The volume per atom of ZrMoN2 (P-6m2) is to reach 10.663 Å³, within 0.010 Å³, by a suitable choice of biaxial strain in the (0001) plane. Calculations with PBEsol in VASP find it. The search is restricted to -1, -0.5, 0, +0.5 and +1 %, since no other settings can be run.

The first run, at -1 %, gives 10.618 Å³. The value is too low. We know that stretching a crystal usually gives it more volume, so 0 % is the setting to try, and it yields 10.716 Å³. Drawing a straight line through the last two points puts the target near -0.54 %. We run the nearest setting, -0.5 %, and get 10.668 Å³. This is within the tolerance, and the search stops here, after three runs.